Crystals that contain titanium with a prescribed volume per atom

Calculations with PBE+D3(BJ) in VASP, done one candidate at a time, are used to find which of 14 crystals that contain titanium has a volume per atom of 15.79 Å³ within 0.30 Å³.

The table lists the candidates with their known mean atomic masses.

| candidate | structure | mean atomic mass (u) |
|---|---|---|
| BaTiO3 | Amm2 | 47 |
| TiCo | CsCl type | 53 |
| TiB | zinc blende | 29 |
| TiC8 | P6/mmm | 16 |
| TiSi | Pnma | 38 |
| Ti2PTe2 | P-3m1 | 76 |
| TiB4 | P6/mmm | 18 |
| TiRu | CsCl type | 74 |
| TiAl2 | Cmmm | 34 |
| TiO2 | rutile | 27 |
| TiP2O2 | P-3m1 | 28 |
| TiAl3 | I4/mmm | 32 |
| TiC12 | P6/mmm | 15 |
| TiC | rock salt | 30 |

Within crystals that contain titanium, earlier results link a higher mean atomic mass to a larger volume per atom in most cases, which guides the choice of candidates.

TiCo comes first. Its volume per atom is 12.68 Å³. The value is below the target. A candidate with a higher mean atomic mass, TiRu at 74 u, gives 14.13 Å³. Since the result falls short of the target, Ti2PTe2 follows, its mean atomic mass being higher at 76 u. The result is 20.94 Å³. Results so far, together with the search rule, put the mean atomic mass of the sought crystal between 74 u and 76 u. Among the untried candidates, none lies in this range, so the search stops here after three runs. The closest value, 14.13 Å³, was that of TiRu.